Screening point defects in crystals that contain sulfur by maximum gap near the Fermi level

Which of the 12 point defects in crystals that contain sulfur reaches a maximum gap near the Fermi level of 1.407 eV, within 0.090 eV, follows from calculations with PBE in Quantum ESPRESSO, run for one candidate at a time. The table below lists the change in volume per atom for each candidate, taken from earlier calculations.

```
candidate   crystal structure                                                              defect  change in volume (%)
MgCd5Te3S3                 Pm                                                              10% Al                  0.20
CsHSO4                 P2_1/c                                           F-doped, cell of 28 atoms                  6.09
LiScS2                   R-3m                                           P-doped, cell of 28 atoms                  0.14
GaIn3Se2S2                 Pm                                          Ge-doped, cell of 32 atoms                 -1.70
Zn3Cd3TeS5               P3m1                                          Cu-doped, cell of 36 atoms                 -0.78
Pb2SeS                   R-3m                                           P-doped, cell of 28 atoms                 -0.64
ZnCdSeS                  P3m1                                          Li-doped, cell of 36 atoms                 -0.11
Zn6Te2SeS3               P3m1                                          As-doped, cell of 36 atoms                  0.29
GeSnTeS                   R3m                                          Sb-doped, cell of 28 atoms                 -0.24
SrS                 rock salt                                          Ba-doped, cell of 32 atoms                  1.32
Al2CS                     R3m  As-doped, −2% biaxial strain in the (0001) plane, cell of 28 atoms                  1.26
InAgS2                  I-42d                                          Zn-doped, cell of 32 atoms                 -0.16
```

In earlier results for point defects in crystals that contain sulfur, the maximum gap near the Fermi level is mostly larger when the change in volume per atom is larger. The candidates are chosen with this in mind. A calculation for As-doped Zn6Te2SeS3, the first candidate, gives a maximum gap near the Fermi level of 0.546 eV. Since the value lies below the target, the search picks Ba-doped SrS, whose change in volume per atom of 1.32 % is larger. It gives 2.491 eV. A straight line through the last two results puts the target at a change in volume per atom of about 0.75 %. Among the remaining candidates, As-doped Al2CS comes nearest (1.26 %) and gives 0.642 eV. After three runs, the search stops with no crystal found. The results and the guiding rule give the wanted crystal a change in volume per atom between 1.26 % and 1.32 %, yet none of the untried candidates lies there. As-doped Al2CS comes closest, with 0.642 eV.